Our target is a lattice parameter b of 4.1539 Å for Ga2In3As2P3 (Cm), within 0.0060 Å. We vary the share of As replaced by Sb and calculate each setting with PET-MAD-S 1.6 in UPET. At present the workflow accepts just the settings 0, 25, 50, 75 and 100 %.

The first result is 4.2199 Å, at 100 %. At the outermost setting the first run gives a value that is too high. The remaining candidates all lie on one side, and the next run, with 50 %, gives 4.1557 Å. This falls within the tolerance, which completes the search in two runs.